## Searching among crystals that contain magnesium for a given effective hole mass

The task is to find, among 12 crystals that contain magnesium, a crystal whose effective hole mass is 0.311 mₑ to within 0.040 mₑ. Each candidate is calculated in turn with r2SCAN, using VASP. The structures entering these calculations come from an earlier relaxation with PBEsol.

The table below lists the minimum direct gap of every candidate, taken from earlier calculations.

| candidate | structure | minimum direct gap (eV) |
|---|---|---|
| MgZn2CdO4 | Amm2 | 1.143 |
| MgPb2Se2S | Cmc2_1 | 1.388 |
| MgAl4CdO8 | F-43m | 4.283 |
| MgPbTeSe | R3m | 1.425 |
| MgHgTeSe | R3m | 0.714 |
| Mg5ZnO6 | Cmmm | 4.686 |
| NaMgHBr2 | Pmmm | 4.727 |
| MgZrHfPbO6 | I-4 | 3.656 |
| MgSc2O4 | R3m | 3.816 |
| Mg2SiSnN4 | I-4 | 2.956 |
| Mg3Al2O6 | R3m | 4.461 |
| Mg6Te3Se2S | Pm | 2.577 |

The choice of candidates is guided by earlier results for crystals that contain magnesium, in which a larger minimum direct gap mostly comes with a larger effective hole mass. We start with MgPb2Se2S, whose effective hole mass comes out as 0.232 mₑ. The result lies below the target. Following the rule of thumb, we pick a crystal whose minimum direct gap is larger, namely Mg6Te3Se2S (2.577 eV), and obtain 0.699 mₑ. A straight line through the last two results puts the target at a minimum direct gap of about 1.589 eV. Nearest remaining: MgPbTeSe (1.425 eV), which gives 0.297 mₑ. The search among the crystals is complete, since this one meets the target of 0.311 mₑ.